Which of 9 crystals that contain scandium has a maximum zone-centre phonon frequency without LO shift of 761.4 cm⁻¹, within 20.0 cm⁻¹? The maximum zone-centre phonon frequency without LO shift is calculated with PET-OMat-S in UPET, one candidate at a time.

Earlier calculations give the bulk modulus of each candidate, listed below.

| candidate | structure | bulk modulus (GPa) |
|---|---|---|
| Y4MgScOs2 | R-3m | 78 |
| Sc2TaNbN4 | P-6m2 | 254 |
| ScVGe2 | Pmn2_1 | 115 |
| ScTaPd2Si2 | R3m | 140 |
| ScAl2GaN4 | P4/mmm | 214 |
| Sc5GaN6 | P-62m | 161 |
| Sc2Fe3Ru3C2 | P-4m2 | 167 |
| Sc4Al3N7 | C2/m | 206 |
| SrScMnFeO6 | R3 | 143 |

Within crystals that contain scandium, earlier data show that crystals with a higher bulk modulus mostly also have a higher maximum zone-centre phonon frequency without LO shift. This is used to direct the search.

1. Starting with Y4MgScOs2, the result is 253.0 cm⁻¹.
2. As the value is below the target, Sc4Al3N7 is tried next, having a higher bulk modulus (206 GPa). It yields 736.6 cm⁻¹.
3. A linear estimate places the target at a bulk modulus of about 213 GPa. Among the remaining candidates, ScAl2GaN4 is nearest with 214 GPa, and its result is 747.5 cm⁻¹.

The crystal therefore meets the requirement, and the search stops after three runs.